Using Quantum ESPRESSO with PBE, we search for the share of Mg replaced by Zn at which the band gap of MgO (Pm-3n) comes to 1.607 eV within 0.080 eV. The calculations are limited to a fixed set of settings, namely 0, 16.7, 66.7 and 83.3 %.

Our first run is at 16.7 % and gives 2.461 eV. The value is above the target. One run alone cannot tell us the direction, so we try 0 % next and obtain 2.916 eV.

From a linear estimate based on the last two runs, the target lies at about 48 %. Running at 66.7 %, the nearest available setting, yields 1.622 eV. Since this lies within the tolerance, no further runs are needed.